Which strain along [001] under uniaxial stress brings the Fermi velocity of V3Mn (Cmmm) to 3.749 ×10⁵ m/s, give or take 0.006 ×10⁵ m/s? The answer comes from r2SCAN calculations in VASP 6.6.1. All structures were first relaxed with PBE, and these relaxed structures were used here. The data set covers -1.2, 0, +1.2 and +2.4 % and no intermediate settings.

At 0 %, the starting run gives 3.857 ×10⁵ m/s. The value is above the target. With only one run, the direction is not yet known, so +2.4 % is tried next and gives 3.753 ×10⁵ m/s. This is within the tolerance, so the search ends here.